I want the pressure at which the volume per atom of AlB3N4 (Imm2) reaches 9.52 Å³, within 0.06 Å³. I calculate it with r2SCAN+D3(BJ)-ATM in the unnamed code. My choice is limited to 0, 2, 4 and 6 GPa.

First run, at 0 GPa: 10.43 Å³. So far the result is too high. I know that pressure lowers the volume per atom. That points to 2 GPa, and there I got 9.86 Å³. A linear estimate gives about 3.2 GPa. I take 4 GPa, the nearest setting, and get 9.49 Å³. This is close enough to 9.52 Å³. The search ends after three runs.